Finding a crystal with a set Young's modulus among crystals of four elements

We search 15 crystals of four elements for a Young's modulus of 182.84 GPa, within 9.00 GPa, running PET-OMat-S in UPET for one candidate at a time.

From earlier calculations, the mean nearest-neighbour distance of each candidate is already known:

\begin{tabular}{lr}
\hline
candidate & mean nearest-neighbour distance (Å) \\
\hline
InBAsP (Ima2) & 2.2118 \\
Hf2NbCN2 (I4mm) & 2.2372 \\
Hg2GeSnAs4 (I-4) & 2.5698 \\
ScAlSeS2 (P2/m) & 2.4582 \\
Fe2Ni8PdPt (P2/m) & 2.4968 \\
La3Al2FeO9 (Cmmm) & 2.0576 \\
Ba2CuMoSe6 (I4/m) & 2.6825 \\
NiPdTe2Se2 (P2) & 2.5088 \\
ZrFe3Mo3Sn6 (Cmm2) & 2.7757 \\
Al2In3Sb4As (R3m) & 2.7303 \\
LuScMn2O6 (P-3m1) & 1.9910 \\
Ti2Ni3PdSi2 (Pmm2) & 2.4812 \\
Ti3Mo3SiGe2 (P-62m) & 2.5795 \\
RbKCo2F6 (Fm-3m) & 2.2484 \\
HfNb2WN2 (P4mm) & 2.1833 \\
\hline
\end{tabular}

For crystals of four elements, earlier results show that the Young's modulus is mostly lower where the mean nearest-neighbour distance is larger. We let this guide the search.

We start with Ba2CuMoSe6. Its Young's modulus comes out as 42.44 GPa.

That's too low, so next is a crystal with a smaller mean nearest-neighbour distance: RbKCo2F6, at 2.2484 Å. It gives 85.74 GPa.

Because the result is too low, LuScMn2O6 is calculated next. Its mean nearest-neighbour distance of 1.9910 Å is smaller, and it yields 182.25 GPa.

That matches the target within the tolerance. This crystal is the one we were looking for.